# Search for the pressure that gives Mg2TiSiO6 (R3) a target density

At which pressure does Mg2TiSiO6 (R3) have a density of 3.790 g/cm³? A deviation of up to 0.010 g/cm³ is accepted. The search uses PBE calculations run in ABINIT 10.8.3. No runs can be made at settings other than 0, 3, 6 and 9 GPa.

A first run at 0 GPa gives 3.761 g/cm³. The current value is too low. It is known that pressure raises the density. The next setting is chosen on that basis. The run uses 6 GPa. It gives 3.886 g/cm³. The target is enclosed by the runs at 0 GPa and 6 GPa. The next run is placed at 3 GPa. The result is 3.825 g/cm³. Between 0 GPa and 3 GPa there is no further setting. Their results enclose the target of 3.790 g/cm³. Each result is outside the tolerance. The nearest is 0 GPa. It gives 3.761 g/cm³. The target would be reached at about 1.4 GPa on a straight line.